## Finding the biaxial strain in its plane at which BiSbTe2Se (single layer) reaches a given minimum direct gap

Using Quantum ESPRESSO and PBEsol, we sought the biaxial strain in its plane at which the minimum direct gap of BiSbTe2Se (single layer) comes to 0.89 eV, with a tolerance of 0.01 eV. No setting other than 0, +1, +2 and +4 % can be run.

First result: 1.03 eV, at 0 %.

With the first run at an extreme setting and its value too high, the search can only continue to one side. +2 % gives 0.96 eV.

A straight line through the last two runs reaches the target near +4.0 %. The nearest available setting, +4 %, gives 0.88 eV.

This lies close enough to the target of 0.89 eV, and the search is complete after three runs.